The volume per atom of Ga4InN5 (R3m) is to reach 12.9 Å³ within 0.1 Å³. The biaxial strain in the (0001) plane needed is found by calculations with PET-OMat-S in UPET 0.3.1. Of all settings, only -3, -1.5, 0 and +1.5 % can be used for runs.

First run at 0 % gives 12.6 Å³. The result is too low, and stretching a crystal usually gives it more volume. The search therefore continues with +1.5 %, giving 12.9 Å³. The search is complete after two runs, as this result lies within tolerance.